Using PET-MAD-S 1.6 in UPET, I went through 14 crystals of four elements one at a time to find one with a Young's modulus of 337.5 GPa, allowing 10.0 GPa.

I started from the volume per atom values that earlier calculations had produced for the candidates:

| candidate | structure | volume per atom (Å³) |
|---|---|---|
| GaIn3Sb2As2 | P3m1 | 30.11 |
| Zr2Hf2PC3 | R-3m | 14.10 |
| YSc4AlN6 | C2/m | 11.43 |
| Lu4AsPSe3 | P-6m2 | 25.67 |
| Li2In2SeS3 | C2 | 23.63 |
| Ba4P2ClF | C2/m | 32.85 |
| Cs2CdAu4S4 | Ibam | 28.02 |
| Rb2YTe2F | Cmmm | 33.37 |
| Ga3InSb2P2 | Fmm2 | 25.67 |
| La2Pd3IrSi4 | P4mm | 18.17 |
| VW2CN2 | Cm | 9.79 |
| GaIn2AsP2 | Cm | 24.63 |
| Al3GaSb3P | Cm | 26.90 |
| Zn3CdTe2Se2 | Fmm2 | 27.04 |

Among crystals of four elements, earlier results showed volume per atom and Young's modulus mostly moving in opposite directions: a larger volume per atom usually meant a lower Young's modulus. This guided the choice. First I calculated Li2In2SeS3. Its Young's modulus was 45.4 GPa. Since the value was too low, I went for YSc4AlN6, with a smaller volume per atom of 11.43 Å³. It came out at 344.0 GPa. The result was within the tolerance, so the search among the crystals ended here after two runs.